To find out which pressure gives Sc (hcp) a density of 3.113 g/cm³, within 0.010 g/cm³, we carry out a series of PBE calculations in VASP. Calculations are available only at the following settings: 0, 1.5, 3 and 4.5 GPa.

Starting at 4.5 GPa, the result is 3.260 g/cm³. The value so far is too high. Since pressure raises the density, the next setting to try is 1.5 GPa, which gives 3.110 g/cm³. This is close enough to 3.113 g/cm³ to end the search, which took two runs in total. An interpolation between the runs places the exact value of 3.113 g/cm³ at roughly 1.56 GPa.